# Finding the biaxial strain in the (0001) plane that gives MgZnO2 (R-3m) the wanted volume per atom

We look for the biaxial strain in the (0001) plane at which MgZnO2 (R-3m) has a volume per atom of 9.399 Å³, within 0.030 Å³, and run PBEsol calculations in VASP to find it. The workflow accepts only -2.4, -1.2, 0, +1.2 and +2.4 % as settings, so the answer has to come from this list.

We start at 0 % and get 9.540 Å³. With the value too high, we turn to −1.2 %, because stretching a crystal usually gives it more volume. This run gives 9.383 Å³. That is close enough to the target of 9.399 Å³, and the search ends.